**Locating a required band gap among crystals that contain chlorine**

Among 11 crystals that contain chlorine, one is sought whose band gap lies within 0.20 eV of 5.23 eV. Each candidate is calculated in turn with AM05 in Elk. The crystal structures had been relaxed beforehand with PBEsol. For each candidate the mean atomic mass is known in advance. The table gives these values.

\begin{tabular}{lrr}
\hline
candidate & structure & mean atomic mass (u) \\
\hline
CuCl & zinc blende & 49 \\
Cs2AgSbCl6 & Fm-3m & 71 \\
CaCl2 & fluorite & 37 \\
NaAgBrCl & R3m & 62 \\
CuAgCl2 & P-4m2 & 61 \\
Ca4Cl5F3 & P-43m & 33 \\
Cu2ClF & P4/mmm & 45 \\
LiCl & zinc blende & 21 \\
NaCl & rock salt & 29 \\
AgCl & zinc blende & 72 \\
Na4H3Cl & Pm-3m & 16 \\
\hline
\end{tabular}

The choice is guided by earlier results for crystals that contain chlorine: in most of them, a higher mean atomic mass is accompanied by a smaller band gap.

1. The first candidate is NaAgBrCl, and its band gap comes out at 2.24 eV.
2. Since the value lies below the target, CaCl2 is chosen for its lower mean atomic mass of 37 u. Its result is 4.81 eV.
3. On a linear estimate the target corresponds to a mean atomic mass of about 33 u. Among those left, Ca4Cl5F3 lies closest with 33 u. Its result is 5.23 eV.

That identifies the crystal in question, and the search stops here.